The target here is a mean nearest-neighbour distance of 1.893 Å for Si7SnC8 (Cm), accepted within 0.001 Å. Runs at different values of the biaxial strain in the (001) plane are calculated with MACE-MPA-0+D3(BJ) in MACE until one meets it. Only the settings -1, -0.5, 0, +0.5 and +1 % can be computed.

A first run is made at +0.5 %. It gives 1.899 Å. So far the value is too high. It is known that stretching a crystal usually moves its atoms apart, and this points to 0 % as the next setting. The run there returns 1.895 Å.

The last step went the right way but not far enough, so the next run is at -0.5 %, further on. It gives 1.892 Å. This result is within the tolerance, so the search ends here. Interpolating the results gives about -0.333 % as the setting where exactly 1.893 Å would be reached.

All of the runs from the steps above are collected here in the order they were carried out.

```
strain (%)  mean nearest-neighbour distance (Å)
0.5                                       1.899
0                                         1.895
-0.5                                      1.892
```